Among 11 crystals of space group P4mm I want to find one with a formation energy of −0.2671 eV/atom, within 0.0400 eV/atom. The formation energy is computed with r2SCAN in the unnamed code for one candidate after another.

From earlier calculations I already know the mean nearest-neighbour distance of each candidate:

```
candidate   mean nearest-neighbour distance (Å)
NiRuSi2                                    2.33
InNi2Bi                                    2.56
SnPbO3                                     2.14
HfTaNb2N4                                  2.21
Hf2TaWN2                                   2.25
Ti2TaWN2                                   2.17
Zr2TaWN2                                   2.24
NbPtIrRu                                   2.67
Ni2Ru2SiGe                                 2.36
ZrAlCuAg                                   2.68
TaNbRu2                                    2.69
```

Earlier results for crystals of space group P4mm show that those with a larger mean nearest-neighbour distance mostly have a higher formation energy. I use this to guide my choice.

I start with ZrAlCuAg, whose formation energy comes out at −0.1921 eV/atom.

Since the value lies above the target, I choose a crystal with a smaller mean nearest-neighbour distance. This is NbPtIrRu (2.67 Å), which gives −0.2343 eV/atom.

That meets the target −0.2671 eV/atom within the tolerance, so the search ends with this crystal.